Sought here is the pressure at which NbW (Cmmm) attains a lattice parameter a of 3.1615 Å, within 0.0020 Å, as calculated with SCAN in VASP 6.6.1. Runs are restricted to 0, 3, 6, 9 and 12 GPa, and no intermediate settings can be computed.

Starting at 0 GPa, the calculation yields 3.2076 Å. So far the value is too high. Since pressure usually shortens the lattice parameters, the next setting lies on the side that corrects this, and 6 GPa gives 3.1839 Å. The last two runs, joined by a straight line, point to about 11.7 GPa. Taking the nearest setting, 12 GPa, gives 3.1614 Å. With this, the search is complete after three runs.